Search among crystals of space group P4/mmm for a target mean nearest-neighbour distance

Among 12 crystals of space group P4/mmm, which one has a mean nearest-neighbour distance of 3.05 Å, within 0.04 Å? PBEsol calculations in VASP are run for one candidate at a time.

Candidates and their known mean atomic mass:

```json
[
  {"candidate": "LaSn2Pb", "mean atomic mass (u)": 146},
  {"candidate": "Ba2ZrVO6", "mean atomic mass (u)": 51},
  {"candidate": "Ca2HfGeO6", "mean atomic mass (u)": 43},
  {"candidate": "Al2Pt8Te", "mean atomic mass (u)": 158},
  {"candidate": "HgSnTeS", "mean atomic mass (u)": 120},
  {"candidate": "K2ZrWO6", "mean atomic mass (u)": 45},
  {"candidate": "CrReO6", "mean atomic mass (u)": 42},
  {"candidate": "AgBiTe2", "mean atomic mass (u)": 143},
  {"candidate": "Al4Co15", "mean atomic mass (u)": 52},
  {"candidate": "Y2Sc5GaN8", "mean atomic mass (u)": 37},
  {"candidate": "InPbTe2", "mean atomic mass (u)": 144},
  {"candidate": "Ba2HfVO6", "mean atomic mass (u)": 60}
]
```

In earlier data on crystals of space group P4/mmm, candidates whose mean atomic mass is higher mostly also have a mean nearest-neighbour distance that is larger. The next pick relies on this.

Run 1 is Ba2HfVO6. Its mean nearest-neighbour distance comes out as 2.15 Å. This is too low. The next candidate is LaSn2Pb, whose mean atomic mass is higher, at 146 u. It gives 3.38 Å. By a straight line through the two latest results, the target lies near a mean atomic mass of 123 u. HgSnTeS is closest among the rest, at 120 u, and gives 2.88 Å. The last two results, joined by a straight line, point to a mean atomic mass of about 129 u. AgBiTe2, at 143 u, is the closest left. It gives 3.06 Å. This is the one that was looked for, with the target of 3.05 Å met.